Searching among crystals of space group Pm that contain germanium for a given bulk modulus

Which of 14 crystals of space group Pm that contain germanium reaches a bulk modulus of 139 GPa, within 3 GPa? To answer this, the bulk modulus is calculated with PET-MAD-S 1.6 in UPET 0.3.1, one candidate after another.

For each of the candidates, the formation energy is known from previous calculations, as summarised in the table that follows.

```
candidate    formation energy (eV/atom)
Si4GePb2C5                         0.50
Pd2Pt2Si3Ge                       −0.58
Si4GeSnPbC5                        0.37
Ge5SnN8                           −0.08
Ti3MoSi3Ge                        −0.41
ZrSi5Ge4C2                         0.15
Si3GeSn2N8                        −0.48
ZrSi3Ge2N8                        −0.88
GeSnPb3C3                          1.13
Si4Ge3Sn2Pb                        0.18
Hf2V2Si3Ge                        −0.53
ZrTi3Si3Ge                        −0.78
Ti2V2Si3Ge                        −0.54
CuAg5Ge2                           0.16
```

The choice of candidates is guided by earlier results for crystals of space group Pm that contain germanium, in which the bulk modulus is mostly lower where the formation energy is higher.

The search begins with Pd2Pt2Si3Ge, whose bulk modulus comes out as 155 GPa.

Because the value exceeds the target, Ti3MoSi3Ge is tried next, since its formation energy of −0.41 eV/atom is higher. It returns 137 GPa.

This crystal is therefore the one that was sought, and the search ends here.